**A search among crystals of three elements for a given Debye temperature**

The question here is which of 12 crystals of three elements has a Debye temperature of 370 K, within 10 K, where the Debye temperature is calculated with PET-OMAD-S in UPET 0.3.1 one candidate at a time.

From previous calculations we already know the volume per atom of each candidate. These values are listed here.

| candidate | structure | volume per atom (Å³) |
|---|---|---|
| LuRu2Sn | Heusler | 16.820 |
| ScInN2 | R3m | 14.819 |
| V3WSi2 | Fmm2 | 13.246 |
| Pt2SiSn | Pmn2_1 | 16.947 |
| PdRuGe2 | Pmc2_1 | 15.030 |
| Zr3CN | R3m | 14.744 |
| ZrHfN2 | Pmmn | 11.537 |
| Cu2SiO3 | Cmc2_1 | 11.823 |
| BaGa3Pt | I4mm | 21.363 |
| Hf2SiC | P4/mmm | 15.455 |
| Ti2TaAl5 | P4/mmm | 15.719 |
| Al5BN6 | P31m | 9.606 |

The choice is guided by a pattern seen in earlier results for crystals of three elements: a larger volume per atom mostly comes with a lower Debye temperature.

The search begins with BaGa3Pt, at 214 K.

Below target. A candidate with a smaller volume per atom is taken: Pt2SiSn, volume per atom = 16.947 Å³, giving 259 K.

Because the result is too low, we choose Hf2SiC next, whose volume per atom of 15.455 Å³ is smaller. Its value is 370 K.

This is the crystal we were looking for, so the search ends here, after three runs.